A target net spin moment per atom among crystals of space group P4/mmm that contain platinum

There are 10 candidates, all crystals of space group P4/mmm that contain platinum. The goal is a net spin moment per atom of 1.159 μB, with a tolerance of 0.060 μB. Calculations use WC in SIESTA 5.4.2, one crystal at a time. Before these calculations, each structure was relaxed with PBEsol.

The table lists the density of states near the Fermi level for each candidate. The values come from earlier calculations.

| candidate | DOS within 0.2 eV of the Fermi level (states/eV per atom) |
|---|---|
| FeNi6Pt | 1.20 |
| Fe2Ni3Pt | 1.02 |
| Ni6PdPt | 1.56 |
| NiPt | 1.48 |
| MnCo3Pt2 | 1.13 |
| MnNi3Pt2 | 1.22 |
| Fe3Co2Pt | 0.68 |
| MnFe3Pt2 | 0.67 |
| MnNi6Pt | 1.49 |
| CoNi6Pt | 1.42 |

Among crystals of space group P4/mmm that contain platinum, a higher density of states near the Fermi level mostly goes with a smaller net spin moment per atom. Earlier results show this. The choice of candidate follows it.

NiPt is calculated first. It gives 0.511 μB. The result falls short of the target. So the search moves to a lower density of states near the Fermi level, picking Fe2Ni3Pt (1.02 states/eV per atom). The result is 1.251 μB. Linear estimate for the density of states near the Fermi level: about 1.08 states/eV per atom. Nearest remaining candidate: MnCo3Pt2, at 1.13 states/eV per atom. Result: 1.143 μB. This is the crystal that was looked for. The search took three runs.